The aim is to find which of 9 crystals of space group P-3m1 has a longitudinal speed of sound of 2.863 km/s, to within 0.200 km/s. The longitudinal speed of sound is calculated with WC in SIESTA, one candidate at a time. The search is guided by the mean atomic mass, known for all candidates and given below.

```
candidate,mean atomic mass (u)
KTiS2,37.77
Cd2PbSe2S,103.67
CuPtSn2,124.01
YIn2N3,60.09
Mg3SO2,22.83
CdPb2Te3,151.60
CaMg2N2,23.34
CsLi3S2,36.31
CaMg2As2,47.71
```

Previous work on crystals of space group P-3m1 shows that a higher mean atomic mass usually goes with a lower longitudinal speed of sound. Within crystals of space group P-3m1, this serves as a guide when choosing which candidate to calculate.

The search starts with CaMg2As2, which gives 5.522 km/s. The result is above the target, which points to a crystal with a higher mean atomic mass. Cd2PbSe2S, whose mean atomic mass is 103.67 u, gives 3.917 km/s. On a straight line through the two latest results, the target corresponds to a mean atomic mass of about 140.42 u. Among the remaining candidates CdPb2Te3 is nearest, with 151.60 u. Its value is 3.054 km/s. The crystal sought has therefore been found, after three runs.